Using r2SCAN in the unnamed plane-wave code, we will calculate the work function of 13 films that contain germanium one by one until we find one at 3.54 eV, allowing a deviation of 0.06 eV. Here is the mean nearest-neighbour distance of every candidate, taken from earlier calculations:

```
candidate           crystal structure                     film  mean nearest-neighbour distance (Å)
ThGe2(001)                          –  10 Å, Th at the surface                                2.740
Ti3CoPd2Ge3(010)                 Amm2                   17.2 Å                                2.487
CuGe2As3(010)                      Cc                   17.8 Å                                2.367
AuPdGe4Sn4(010)                     –  12 Å, Ge at the surface                                2.732
CoNiGe2(010)                   Pmn2_1                   16.0 Å                                2.326
PdPtSiGe(010)                  Pmc2_1                   18.3 Å                                2.445
CoIrSiGe(100)                    P2_1                   13.8 Å                                2.312
BaIrGe(100)                    P4/nmm                    6.3 Å                                2.667
NiPtGe(100)                      Pmmn                    5.6 Å                                2.344
Th2SiGe(010)                   Pmc2_1                    5.9 Å                                2.826
Ni2PdPtSi2Ge2(010)                  –  12 Å, Pd at the surface                                2.354
Y2Ni2Ge(100)                     Immm                    6.1 Å                                2.550
NbGe2(11-20)                   P6_222                   10.7 Å                                2.640
```

Earlier results for films that contain germanium show that those with a larger mean nearest-neighbour distance mostly have a smaller work function. We can use this to guide the choice.

First on the list is CoNiGe2(010), which gives a work function of 4.76 eV.

That is too high, so next is a crystal with a larger mean nearest-neighbour distance: NbGe2(11-20), at 2.640 Å. It gives 4.15 eV.

Because the result is too high, we choose Th2SiGe(010), whose mean nearest-neighbour distance of 2.826 Å is larger. Its result is 3.14 eV.

From the last two results, a linear estimate points to a mean nearest-neighbour distance of roughly 2.752 Å. We try ThGe2(001), whose mean nearest-neighbour distance of 2.740 Å is nearest, and obtain 3.54 eV.

This crystal matches the target, which ends the search after four runs.